The question: at which biaxial strain in the (100) plane does the minimum direct gap of Zr4HfO10 (I4/m) reach 4.01 eV, within 0.01 eV? We answer it with r2SCAN calculations in the unnamed code. The available settings are 0, +0.5, +1 and +1.5 %. No other values can be run.

At 0 %, the first run gives 4.19 eV. The first run used the setting at one end of the range, and its value came out too high. Only settings on one side remain, so +0.5 % is next. It gives 4.16 eV. The last step went the right way, but not far enough. So we go further, to +1 %. This gives 4.08 eV. A straight line through the last two runs reaches the target at about +1.44 %. The nearest available setting is +1.5 %. It gives 4.01 eV. Close enough. The search stops after four runs.